Protocol: setting the uniaxial stress of WMo3O12 (Pm) through the strain along [100] under uniaxial stress

Target: a uniaxial stress of 3.52 GPa for WMo3O12 (Pm), within 0.40 GPa, reached by adjusting the strain along [100] under uniaxial stress. Method: rev-vdW-DF2, in VASP. Within this protocol, a run can be made at each of -2.4, -1.2, +1.2 and +2.4 %, and at no setting outside this list.

Run 1 is made at +1.2 %. It gives 1.91 GPa.

The value so far is too low. Since more stretching needs more tensile stress, the next run moves to +2.4 %, which gives 3.37 GPa. This value satisfies the tolerance, so the protocol stops at this point.